Goal: find the biaxial strain in the (010) plane that gives ZnCdSn4O10 (Amm2) a mean nearest-neighbour distance of 2.0210 Å, to within 0.0010 Å. Each run is an r2SCAN calculation in VASP 6.6.1. The search is limited to -2, -1, 0, +1 and +2 %. Runs at other settings are not possible.

First run: 0 %, giving 2.0302 Å. The current value is too high, and stretching a crystal usually moves its atoms apart. We therefore try -1 % and get 2.0254 Å. The linear estimate is about -1.9 %. We use -2 %, the nearest setting, and obtain 2.0209 Å. That is close enough to 2.0210 Å. The search stops after three runs.